We search 11 crystals that contain silver for one with a maximum zone-centre phonon frequency without LO shift of 191.16 cm⁻¹, allowing 20.00 cm⁻¹ either way. Each candidate is calculated on its own, with PBEsol in VASP.

The mean atomic mass is already known for every candidate. Here it is:

| candidate | structure | mean atomic mass (u) |
|---|---|---|
| CdAgAuSiS4 | I-4 | 71.70 |
| YAg2Sn | Heusler | 105.84 |
| AlGaAg2S4 | I-4 | 55.09 |
| AlAg3 | Cu3Au type | 87.65 |
| LiAgGeN2 | P-4m2 | 43.09 |
| NaAgHgO2 | I4mm | 72.69 |
| BeAg2PbS4 | I-42m | 70.02 |
| AgCNO | R3m | 37.47 |
| NaAg2 | cubic Laves | 79.58 |
| Ag5BrCl4 | I4/mmm | 76.11 |
| AlNiAg | I4mm | 64.52 |

To choose well, we use what earlier results show for crystals that contain silver, namely that a higher mean atomic mass mostly comes with a lower maximum zone-centre phonon frequency without LO shift.

1. Our first candidate, AlGaAg2S4, gives 425.81 cm⁻¹.
2. That is too high, so next we try a crystal with a higher mean atomic mass: AlNiAg, whose mean atomic mass is 64.52 u. It gives 298.97 cm⁻¹.
3. A linear estimate based on the last two results points to a mean atomic mass of about 72.54 u. We pick NaAgHgO2, whose mean atomic mass of 72.69 u is nearest among the remaining crystals, and get 560.56 cm⁻¹.
4. Here the rule of thumb fails, since NaAgHgO2 gives a value further from the target. The mean atomic mass is not all that matters, so we keep searching. To bring the value down, we go to a crystal with a higher mean atomic mass: AlAg3, at 87.65 u. This gives 206.22 cm⁻¹.

We have found our crystal, so the search is finished.